## Setting the pressure to reach a wanted change in volume per atom for Se2C (Pa-3)

Let us find the pressure at which Se2C (Pa-3) reaches a change in volume per atom of -7.839 %, to within 0.400 %. We try settings one at a time, calculating each with the unnamed plane-wave code at the rVV10 level. For this exercise, a calculation can be done at 0.5, 1, 1.5 and 2 GPa, but not in between or beyond these values.

At 1.5 GPa, the first calculation gives -10.255 %.

The value is below the target, but a single run does not show the direction. A second run at 1 GPa gives -7.604 %. That is close enough to the target of -7.839 %, and we can stop.